### Finding the pressure for a target lattice parameter b in AuO2F6 (P-1)

This search concerns AuO2F6 (P-1) and its lattice parameter b. The target is 4.826 Å, with a tolerance of 0.010 Å. The setting to vary is the pressure, and the runs use r2SCAN+D3(BJ) in VASP. We can run calculations at the following settings only: 0, 1.5, 3 and 4.5 GPa.

The first run is at 0 GPa. It gives 4.963 Å. At this point the value is too high. The relevant fact is that pressure usually shortens the lattice parameters. This points to 1.5 GPa as the next setting. The run gives 4.852 Å. The change was in the right direction. It was too small. A run further on, at 4.5 GPa, gives 4.736 Å. One result is above the target and one below, at 1.5 GPa and 4.5 GPa. The next run uses 3 GPa, a setting between them. The result is 4.786 Å. The search ends without a match. The target 4.826 Å falls between the results of the neighbouring settings 1.5 GPa and 3 GPa. Neither lies within the tolerance. The best of the two is 1.5 GPa, at 4.852 Å. Interpolating linearly, the target would be reached near 2.1 GPa.